Question: which biaxial strain in the (0001) plane brings the strain normal to the plane of Ge3N4 (P6_3/m) to 0.8 %, within 0.1 %? We use PBEsol calculations in GPAW 26.7.0 to find out. You can run the calculation at -1.5, -0.75, +0.75 and +1.5 %, but at no other setting.

First we calculate at +0.75 %. This gives -0.4 %. The current value is too low. Because a crystal that is stretched in a plane usually gets thinner across it, the next setting is -0.75 %. This run gives 0.4 %.

A straight line through the last two runs reaches the target at about -1.50 %. The nearest available setting is -1.5 %. It gives 0.8 %. That meets the target of 0.8 %. No more runs are needed.